### Finding the share of C replaced by Ge that gives SiC (wurtzite) the wanted volume per atom

The question here is at which share of C replaced by Ge the volume per atom of SiC (wurtzite) reaches 13.384 Å³, within 0.600 Å³. Calculations with PBE in the unnamed code are used to answer it. The available settings are limited to 0, 25, 50, 75 and 100 %, and no runs are possible between or beyond them.

A first run at 75 % gives 18.886 Å³. The value is too high, and a single run does not indicate the direction. A second run at 25 % therefore follows, and it gives 13.596 Å³. With this result inside the tolerance, the search for 13.384 Å³ is complete after two runs.